### Search of lithium vacancies for a crystal of given defect formation energy

This brief looks among 8 lithium vacancies for one with a defect formation energy of 1.2 eV, with a tolerance of 0.2 eV. Runs use PBEsol in SIESTA, one candidate at a time. Earlier calculations give the outward shift of the neighbours of each candidate:

| candidate | crystal structure | defect | mean outward shift of neighbours (Å) |
|---|---|---|---|
| Li | bcc | Li vacancy, cell of 53 atoms | −0.20 |
| Li2O | R-3m | Li vacancy, +1.6% biaxial strain in the (111) plane, cell of 23 atoms | 0.09 |
| Li5BrCl4 | Immm | Li vacancy (site 3 of 3), cell of 29 atoms | 0.02 |
| Li3Sb | Cu3Au type | Li vacancy (site 2 of 2), cell of 31 atoms | −0.02 |
| Li4AgF5 | C2/m | Li vacancy (5-fold site), cell of 29 atoms | 0.16 |
| LiO | P-62m | Li vacancy (site 1 of 2), cell of 35 atoms | 0.07 |
| Li5PCl2 | P2/m | Li vacancy (site 3 of 5), cell of 31 atoms | −0.15 |
| Li5Tl2 | R-3m | Li vacancy (site 1 of 3), cell of 27 atoms | −0.03 |

I rely on a trend from earlier results for lithium vacancies: those whose outward shift of the neighbours is larger mostly have a defect formation energy that is higher.

Starting with the Li vacancy in Li5Tl2, I obtain 0.9 eV. Since the value falls short, I move to a larger outward shift of the neighbours and choose the Li vacancy in Li3Sb (−0.02 Å). The result is 1.1 eV. That puts it within the tolerance of the target, so this is the crystal sought, found after two runs.